**Biaxial strain in the (001) plane required for a given density of Al7Co2Cu3Ru2 (P4mm)**

Target: a density of 6.33 g/cm³ for Al7Co2Cu3Ru2 (P4mm), within 0.01 g/cm³. Variable: biaxial strain in the (001) plane. Method: PBE in VASP. The available settings are restricted to 0, +0.8, +1.6 and +2.4 %.

A first calculation at 0 % gives 6.40 g/cm³.

+1.6 % is chosen next because the value so far is too high and stretching a crystal usually lowers its density. It gives 6.33 g/cm³. The value is within the tolerance. The search ends.